### Searching films that contain gallium for a chosen work function

We look for a work function of 5.230 eV, within 0.070 eV, among 13 films that contain gallium. Each candidate is calculated separately. The method is PBEsol, the program SIESTA 5.4.2.

The mean nearest-neighbour distance of every candidate is known from earlier calculations. Here they are.

| candidate | crystal structure | film | mean nearest-neighbour distance (Å) |
|---|---|---|---|
| Al2GaNi3(11-20) | – | 8 Å, Ga at the surface | 2.4430 |
| HfGaCo2(110) | – | 9 Å, Ga at the surface | 2.5411 |
| Li2La3Ga4(10-11) | – | 9 Å, Li at the surface | 2.7685 |
| Ti3Al2Ga(001) | – | 14 Å, Al at the surface | 2.7504 |
| Ta2Al3Ga3(100) | – | 8 Å, Ga at the surface | 2.6911 |
| LaGa2(10-11) | – | 9 Å, Ga at the surface | 2.7321 |
| La3Ga4Ag2(10-11) | – | 9 Å, Ag at the surface | 2.7339 |
| TiGaSb(100) | Fdd2 | 3.9 Å | 2.6246 |
| Al2GaNi3Cu3(110) | – | 12 Å, Ga at the surface | 2.4237 |
| La3Ga4Pd2(10-11) | – | 9 Å, Pd at the surface | 2.6847 |
| Ga2In3N5(110) | – | 8 Å, Ga at the surface | 2.1704 |
| Ga4In2Cu3Au9(110) | – | 8 Å, Ga at the surface | 2.7408 |
| HfGaNi2As(100) | I4mm | 7.6 Å | 2.3587 |

Among films that contain gallium, a larger mean nearest-neighbour distance mostly goes with a smaller work function. Earlier results show this. It guides our choice.

1. The first candidate is La3Ga4Ag2(10-11). Its work function comes out as 2.985 eV.
2. The value is below the target. Next comes Ga2In3N5(110), whose mean nearest-neighbour distance is smaller at 2.1704 Å. The result is 5.226 eV.

This is the crystal we want. It took two runs to find it.